# Tuning the volume per atom of Nb3N5 (Cmcm) by strain along [100] under uniaxial stress

To find the strain along [100] under uniaxial stress that gives Nb3N5 (Cmcm) a volume per atom of 13.27 Å³ (within 0.01 Å³), we ran a series of CHGNet 0.3.0 calculations in the chgnet package. For this question, the choice is limited to 0, +1.2, +2.4 and +3.6 %, since those are the only settings at which runs are possible.

Run 1 is at +3.6 % and yields 13.38 Å³. At this point the result is too high. It is known that stretching a crystal usually gives it more volume. Following that, the next run uses +1.2 %, and the value there is 13.31 Å³.

From a linear estimate through the last two points, the target should be reached at roughly -0.2 %. Running at the nearest setting, 0 %, gives 13.26 Å³. That meets the target within the tolerance, which ends the search after three runs.

The following table gives each run in turn, in the same order as they were made.

```
strain (%)  volume per atom (Å³)
3.6                        13.38
1.2                        13.31
0                          13.26
```